# Screening crystals of space group R3 for a target formation energy

The aim is to find, among 10 crystals of space group R3, one with a formation energy of −0.640 eV/atom, within 0.060 eV/atom. We calculate the formation energy for one candidate at a time with PBE in SIESTA 5.4.2.

From earlier calculations, the candidates have the following values of volume per atom:

```
candidate	volume per atom (Å³)
PdPt3BiSb7	24.227
LaFeBi2O6	15.499
Al2GaInSe6	23.054
Y2ScAlO6	11.799
ZnCdSiGeO6	9.914
Mg2TiGeSe6	23.623
Mg2Zn3CdO6	13.046
TiZnSb2S6	22.293
Nb3AlPtMo3	16.506
AlGa5Sb3P3	25.760
```

Earlier results for crystals of space group R3 show that those with a larger volume per atom mostly have a higher formation energy. This helps decide which candidate to try next.

The first candidate is PdPt3BiSb7, with a formation energy of −0.337 eV/atom.

Too high. We move to a smaller volume per atom and try TiZnSb2S6 (22.293 Å³), which gives −0.709 eV/atom.

A linear estimate from the last two results points to a volume per atom of about 22.652 Å³. The closest remaining candidate is Al2GaInSe6, at 23.054 Å³, and it gives −0.644 eV/atom.

This crystal is the one we were after, and the search ends.